## Finding the pressure that gives Zn2SeS (P3m1) a chosen density

We want the density of Zn2SeS (P3m1) to come to 4.967 g/cm³, within 0.010 g/cm³, and ask which pressure achieves this. The answer comes from PBEsol calculations in GPAW. Only the settings 0, 1, 2 and 3 GPa are open to calculation, and no values in between can be tried.

Our first calculation is made at 0 GPa. It gives 4.842 g/cm³. So far the value is too low. Physics gives a clear hint here: pressure raises the density. Following that hint, we move to 1 GPa and obtain 4.908 g/cm³.

Drawing a straight line through the last two results, we expect the target at roughly 1.9 GPa. We run at 2 GPa, the closest available setting, and obtain 4.971 g/cm³. We have our answer: 2 GPa, giving 4.971 g/cm³. It took three runs to get there.